# Locating the share of In replaced by Al at which GaInSb2 (C222) reaches a set density

The question for GaInSb2 (C222) is which share of In replaced by Al gives a density of 6.828 g/cm³ within 0.050 g/cm³. Runs with PBEsol in VASP settle it. Runs are possible only at 0, 33.3, 66.7 and 100 %, so the answer is limited to these settings.

Starting from 66.7 %, the calculation returns 6.534 g/cm³. This is too low, and one run does not show which way to go. A second run at 100 % gives 6.196 g/cm³. The straight line through the last two results meets the target at roughly 38 %. Running at the nearest setting, 33.3 %, gives 6.856 g/cm³. With this, the target is met and the search is complete.